Search for the strain along [100] under uniaxial stress at which Ba3Ti2SnO9 (Cmmm) reaches a given minimum direct gap

Goal: a minimum direct gap of 2.800 eV for Ba3Ti2SnO9 (Cmmm), within 0.004 eV, by varying the strain along [100] under uniaxial stress. All runs use r2SCAN in VASP 6.6.1. Runs are possible only at -2.4, -1.2, 0, +1.2 and +2.4 %.

The first run, at 0 %, gives 2.763 eV.

To find the direction from a result that is too low, a second run is made at +2.4 %, giving 2.695 eV.

The linear estimate from the last two runs is about -1.3 %. The next run uses the nearest available setting, -1.2 %, and gives 2.786 eV.

Continuing in the same direction to -2.4 % gives 2.797 eV.

This is within the tolerance, so the search ends.